Searching films with (010) faces for a target ionisation energy

We have 10 films with (010) faces and want one whose ionisation energy is 4.54 eV, give or take 0.08 eV. The ionisation energy is calculated with AM05 in SIESTA, one candidate at a time. All geometries come from an earlier relaxation with r2SCAN.

The table below collects the band gap of each candidate, taken from earlier calculations.

<table>
<tr><th>candidate</th><th>crystal structure</th><th>film</th><th>band gap (eV)</th></tr>
<tr><td>Si2Ge3Sn(010)</td><td>Imm2</td><td>18.2 Å, H-capped</td><td>0.6</td></tr>
<tr><td>ZnSiAsP(010)</td><td>Cc</td><td>7.7 Å</td><td>0.8</td></tr>
<tr><td>Pb3TeSe2(010)</td><td>C2/c</td><td>19.8 Å</td><td>0.4</td></tr>
<tr><td>Ge2Sb2Te5(010)</td><td>Cm</td><td>12.0 Å</td><td>0.5</td></tr>
<tr><td>Ta2O5(010)</td><td>Pmmn</td><td>6.5 Å</td><td>1.7</td></tr>
<tr><td>ZrTiO4(010)</td><td>P2_1/m</td><td>3.8 Å</td><td>4.0</td></tr>
<tr><td>OsP2(010)</td><td>Pnnm</td><td>11.8 Å</td><td>0.5</td></tr>
<tr><td>Y2Si2O7(010)</td><td>P2_1/c</td><td>5.4 Å</td><td>3.9</td></tr>
<tr><td>LiBO2(010)</td><td>P2_1/c</td><td>6.6 Å</td><td>5.7</td></tr>
<tr><td>Al4GaSb5(010)</td><td>Imm2</td><td>10.9 Å</td><td>0.6</td></tr>
</table>

Previous calculations on films with (010) faces show a pattern: where the band gap is larger, the ionisation energy is mostly higher as well. This steers our choice.

Starting with Ge2Sb2Te5(010), we get an ionisation energy of 4.44 eV. The value is too low, so we went for Al4GaSb5(010), which has a larger band gap of 0.6 eV. It gives 4.58 eV. That matches the target of 4.54 eV, so this crystal is our answer and the search is done.